# Picking one of the crystals that contain boron by its minimum direct gap

In this example we search among 12 crystals that contain boron. The goal is a minimum direct gap of 0.863 eV, within 0.200 eV. We run LAK calculations in VASP, one candidate after another.

Before we start, let us look at what is known. Earlier calculations provide the formation energy of each candidate. The table lists them.

| candidate | formation energy (eV/atom) |
|---|---|
| InBP2 (R3m) | 0.066 |
| AlGa2BN4 (Pm) | -0.857 |
| SnPbB2O6 (R-3) | -2.281 |
| Al5BP6 (P3m1) | -0.551 |
| Al3BAs2P2 (Pm) | -0.405 |
| PbBIF4 (F-43m) | -2.463 |
| BaBIF4 (F-43m) | -3.097 |
| BaSnB2O6 (R-3) | -2.696 |
| Al5BN6 (P3m1) | -1.385 |
| Al2GaB3N6 (P3m1) | -0.889 |
| BN (wurtzite) | -1.258 |
| AlIn3B2N6 (Cm) | -0.304 |

We can use earlier results for crystals that contain boron. In these, a higher formation energy usually comes with a smaller minimum direct gap. So the formation energy helps us choose. Let us begin with Al5BP6. Its minimum direct gap is 1.448 eV. The result is above what we want. We turn to AlIn3B2N6, which has a higher formation energy of -0.304 eV/atom. Its calculation gives 1.124 eV. A linear estimate from the last two results places the target near a formation energy of -0.105 eV/atom. The closest remaining candidate is InBP2, at 0.066 eV/atom, giving 0.640 eV. This search ends without finding the wanted crystal. The results so far narrow the formation energy down to a range. The search rule narrows it in the same way. That range runs from -0.304 eV/atom to 0.066 eV/atom. No untried candidate has a formation energy inside it. The closest we came was InBP2, at 0.640 eV.